### A search among crystals of two elements for a given band gap

Which of 11 crystals of two elements has a band gap of 5.023 eV, within 0.200 eV? The band gap is calculated for one candidate at a time, with r2SCAN+D4 in VASP 6.6.1.

The table below gives the mean atomic mass of each candidate, which is already known.

| candidate | structure | mean atomic mass (u) |
|---|---|---|
| InAs | wurtzite | 94.9 |
| GaSe | rock salt | 74.3 |
| NaBr | rock salt | 51.4 |
| NaI | rock salt | 74.9 |
| BeTe | zinc blende | 68.3 |
| InSe | P6_3/mmc | 96.9 |
| HgO | Pnma | 108.3 |
| KBr | rock salt | 59.5 |
| NaF | rock salt | 21.0 |
| NaCl | rock salt | 29.2 |
| GaTe | R3m | 98.7 |

We choose candidates using a trend in earlier results for crystals of two elements. In these, the band gap is mostly smaller when the mean atomic mass is higher. The first candidate is GaSe. Its band gap comes out at 0.000 eV. The value falls short of the target. NaF, whose mean atomic mass is lower at 21.0 u, is calculated next. It gives 7.442 eV. A straight line through the last two results puts the target at a mean atomic mass of about 38.3 u. Of the candidates left, NaCl comes nearest, with 29.2 u. It gives 6.122 eV. Too high. A crystal with a higher mean atomic mass is next. NaBr has 51.4 u and gives 5.098 eV. With 5.098 eV, NaBr meets the target. In total, four runs were made.